For AlIn2Sb2As (P3m1), we look for the pressure that brings the lattice parameter c to 10.79 Å, allowing a deviation of 0.02 Å, and we do so by running SevenNet-l3i5+D3(BJ) calculations in SevenNet. The calculations, however, can be carried out only at 0, 2, 4 and 6 GPa, so any answer has to come from among these settings.

Our first run is made at 0 GPa and returns 10.91 Å. To correct a value that is too high, we use the fact that pressure usually shortens the lattice parameters. It points to 2 GPa as the next setting, for which we find 10.79 Å. This meets the target of 10.79 Å within the tolerance, which brings the search to an end.